We look for a crystal among 10 crystals of space group P2_1/c with a formation energy of −2.2173 eV/atom. A deviation of up to 0.0900 eV/atom is accepted. Each candidate is calculated separately with Quantum ESPRESSO at the PBEsol level. For each candidate, the volume per atom is known from earlier calculations. The table lists these values.

\begin{tabular}{lr}
\hline
candidate & volume per atom (Å³) \\
\hline
La2CdSnO6 & 14.117 \\
TaNbO4 & 11.663 \\
La2MgTiO6 & 12.068 \\
KAuCl4 & 27.806 \\
LiScI2N2 & 27.038 \\
LiScN2F2 & 11.531 \\
MgPdTe4 & 26.410 \\
TaNO & 10.520 \\
Bi2O3 & 16.229 \\
HfTaO4 & 11.979 \\
\hline
\end{tabular}

Earlier results for crystals of space group P2_1/c show a trend. Those with a larger volume per atom mostly have a higher formation energy. We use this to guide the choice.

First up is La2MgTiO6, with a formation energy of −3.3701 eV/atom. The result is below the target. The next candidate should have a larger volume per atom. We take Bi2O3, whose volume per atom is 16.229 Å³, and get −1.2259 eV/atom. A straight line through the last two results puts the target at a volume per atom of about 14.305 Å³. Of the remaining candidates, La2CdSnO6 comes nearest (14.117 Å³). It gives −2.4770 eV/atom. The volume per atom range left open by the search is 14.117 Å³ to 16.229 Å³. This range follows from the results so far and the rule used to pick candidates. There are no untried candidates inside it. The search therefore ends here, after three runs. Of the crystals tried, La2CdSnO6 came closest with −2.4770 eV/atom.